Target: a Young's modulus of 44 GPa, within 1 GPa, among 10 crystals of space group Cm that contain sulfur. Each candidate is calculated in turn using SevenNet-l3i5+D3(BJ) in SevenNet. Below is the formation energy of each candidate, taken from earlier calculations.

| candidate | formation energy (eV/atom) |
|---|---|
| Sn4Se5S3 | −0.43 |
| Sc2AlGaS6 | −1.43 |
| BiSb3Te4SeS | −0.24 |
| Zn3CdHg2S6 | −0.60 |
| Mg2Zn6TeSeS6 | −0.88 |
| AlGa2In3Se4S2 | −0.56 |
| Bi2Sb2Te2Se3S | −0.28 |
| Al2GaIn3Se4S2 | −0.58 |
| Cd7HgSe2S6 | −0.59 |
| HfSn2Se5S | −0.73 |

In crystals of space group Cm that contain sulfur, as earlier results show, a lower Young's modulus mostly accompanies a higher formation energy. The search uses this as a guide. A first calculation, for Bi2Sb2Te2Se3S, gives 42 GPa. Below target. Next is AlGa2In3Se4S2, whose formation energy is lower, at −0.56 eV/atom. It returns 31 GPa. The result for AlGa2In3Se4S2 moved away from the target, against the rule of thumb, so the formation energy is not all that counts. The search continues. As the value is below the target, Mg2Zn6TeSeS6 is chosen next for its lower formation energy of −0.88 eV/atom. It yields 56 GPa. A linear estimate from the last two results places the target near a formation energy of −0.73 eV/atom. The closest remaining candidate is HfSn2Se5S, at −0.73 eV/atom, which gives 44 GPa. This crystal is the one sought, and the search ends.